## Finding a desired formation energy among crystals of space group Fm-3m

Target: a formation energy of −3.2014 eV/atom, within 0.0800 eV/atom. Candidates: 11 crystals of space group Fm-3m. Method: PBEsol in the unnamed plane-wave code, one candidate per run.

For each candidate, the mean nearest-neighbour distance is known from earlier calculations. The values are as follows.

| candidate | mean nearest-neighbour distance (Å) |
|---|---|
| Cs2SeBr6 | 2.843 |
| Fe3Sn | 2.561 |
| Cs2PtBr6 | 2.761 |
| Ba2TaRuO6 | 2.165 |
| Sr2TiRuO6 | 2.104 |
| Rb2AgPdF6 | 2.278 |
| K2SeBr6 | 2.807 |
| Pr2TiCoO6 | 2.045 |
| Ca6AuSiN2 | 2.576 |
| Rb2SeBr6 | 2.821 |
| Sr2HfSiO6 | 2.015 |

In earlier results for crystals of space group Fm-3m, a higher formation energy mostly comes with a larger mean nearest-neighbour distance. Candidates are chosen with this in mind. We start with Fe3Sn. It gives 0.0578 eV/atom. Since the value is too high, we try Sr2HfSiO6. Its mean nearest-neighbour distance of 2.015 Å is smaller. The result is −3.2121 eV/atom. This is the crystal sought. In total, two runs were made.